## Screening crystals of space group P6_3/mmc that contain tin for a target maximum zone-centre phonon frequency without LO shift

The question is which of 8 crystals of space group P6_3/mmc that contain tin has a maximum zone-centre phonon frequency without LO shift of 214.96 cm⁻¹, within 20.00 cm⁻¹. The maximum zone-centre phonon frequency without LO shift is calculated for one candidate at a time with PBE in VASP. For each candidate, volume per atom is already known from earlier calculations and is listed here:

\begin{tabular}{lr}
\hline
candidate & volume per atom (Å³) \\
\hline
Na2AgSn & 26.7 \\
Na2MgSn & 28.2 \\
Na2InSn & 29.8 \\
Na2LiSn & 27.5 \\
Nb2SnC & 16.0 \\
Na2CdSn & 28.2 \\
Sn & 36.7 \\
Hf2SnC & 17.5 \\
\hline
\end{tabular}

The choice was guided by a trend seen in earlier results for crystals of space group P6_3/mmc that contain tin: a larger volume per atom mostly comes with a lower maximum zone-centre phonon frequency without LO shift.

Na2LiSn was calculated first and gives 285.90 cm⁻¹.

Too high a value is obtained, so the search moves to a larger volume per atom. Na2InSn, at 29.8 Å³, gives 162.09 cm⁻¹.

This is too low, so a crystal with a smaller volume per atom is taken next: Na2MgSn, with a volume per atom of 28.2 Å³. It gives 228.44 cm⁻¹.

The result lies within tolerance, so this is the crystal being searched for.